Selecting one of the crystals of space group Cm by its band gap

Our task is to find, among 13 crystals of space group Cm, a crystal whose band gap equals 2.9 eV within 0.1 eV. Calculations with PBEsol in ABINIT are carried out for one candidate at a time. The known values of the mean atomic mass for the candidates are given in the following table.

```
candidate    mean atomic mass (u)
In6AsP5                        77
HfTi3O8                        38
Sc2AlInN4                      36
Cs3RbSe6                       96
Al4Ga3As5P2                    54
GaInN2                         53
Ge2Bi2Te5                     133
MgZnCd2O4                      47
Al2GaIn2P5                     51
GaIn4As2P3                     77
AlGa3In2N6                     46
TiSiSb2O                       67
Al2Ga4As5P                     62
```

For crystals of space group Cm, earlier results indicate that the band gap is mostly smaller where the mean atomic mass is higher. The choice of candidate is guided accordingly.

The search starts at MgZnCd2O4, whose calculated band gap is 0.4 eV. The result falls short of the target. We therefore turn to HfTi3O8, whose mean atomic mass is lower at 38 u, and obtain 2.9 eV. The result matches the target of 2.9 eV within the tolerance, so this is the crystal we were looking for.